Goal: find the share of N replaced by C at which the lattice parameter b of TiNb3N4 (Imm2) reaches 11.303 Å, within 0.001 Å. Calculations with r2SCAN in the unnamed plane-wave code answer this. Calculations are available at 0, 5, 12.5 and 25 % and at no other settings.

Starting at 12.5 %: 11.292 Å.

The value is below the target. A single run says nothing about direction, so 5 % is tried as well and gives 11.303 Å.

Close enough to 11.303 Å, and the search stops here.